This search sought the strain along [1-100] under uniaxial stress giving ZrHfSe2S2 (P-3m1) a volume per atom of 23.10 Å³, within 0.02 Å³. All runs used PBE+D3(BJ) with GPAW 26.7.0. Runs were possible only at 0, +1, +2 and +3 %.

At 0 %, the first run gave 22.95 Å³.

The last value came out too low. As stretching a crystal usually gives it more volume, the appropriate side was clear, and +1 % produced 23.10 Å³.

The tolerance was met at this point, and the search for 23.10 Å³ was complete.